# Crystals that contain scandium screened for transverse speed of sound

This section searches 10 crystals that contain scandium for a transverse speed of sound of 3.89 km/s, within 0.09 km/s. Calculations are done individually with MACE, using MACE-MPA-0+D3(BJ).

Candidates and their known mean atomic masses:

<table>
<tr><th>candidate</th><th>structure</th><th>mean atomic mass (u)</th></tr>
<tr><td>ScInCu2O4</td><td>C2/m</td><td>43.9</td></tr>
<tr><td>Mg2ScGa3O8</td><td>Cm</td><td>30.8</td></tr>
<tr><td>ScNbGe2O8</td><td>I-4m2</td><td>34.3</td></tr>
<tr><td>ScIn3Cu4O8</td><td>C2/m</td><td>48.2</td></tr>
<tr><td>Sc3AlO6</td><td>Cm</td><td>25.8</td></tr>
<tr><td>ScAlGaN3</td><td>P3m1</td><td>30.6</td></tr>
<tr><td>Sc2AlGaO6</td><td>R3</td><td>28.3</td></tr>
<tr><td>ScAlIn2N4</td><td>P-42m</td><td>44.7</td></tr>
<tr><td>ScAlO3</td><td>R-3</td><td>24.0</td></tr>
<tr><td>ScAlO3</td><td>C2/m</td><td>24.0</td></tr>
</table>

For crystals that contain scandium, earlier results indicate that a higher mean atomic mass mostly goes with a lower transverse speed of sound. The next candidate is chosen on this basis. ScAlIn2N4 is calculated first and gives 3.04 km/s. Below target. Next is ScNbGe2O8, with a lower mean atomic mass (34.3 u). Result: 3.82 km/s. With this result the target of 3.89 km/s is met. This is the crystal sought.